Screening crystals that contain lutetium by band gap

Using vdW-DF-C09 in SIESTA 5.4.2, we calculate the band gap of 8 crystals that contain lutetium one after another until one reaches 4.74 eV within 0.20 eV. We list the known mean atomic mass of all candidates below.

| candidate | mean atomic mass (u) |
|---|---|
| LuInAu2 (Heusler) | 171 |
| LuAlO3 (R3c) | 50 |
| LuVS6 (Pm) | 52 |
| Lu2O3 (P-3m1) | 80 |
| LaLuAl2O6 (R3) | 46 |
| LuNbO4 (C2/m) | 55 |
| Lu2VAsS8 (I-4m2) | 61 |
| LuYGa2In4 (Pmm2) | 108 |

Earlier results for crystals that contain lutetium show that those with a higher mean atomic mass mostly have a smaller band gap, and this trend guides the choice among the candidates. Starting with LuNbO4, we find a band gap of 3.14 eV. Being below the target, this points to a crystal with a lower mean atomic mass, and LaLuAl2O6, at 46 u, yields 4.86 eV. This crystal is the one sought, and the search ends.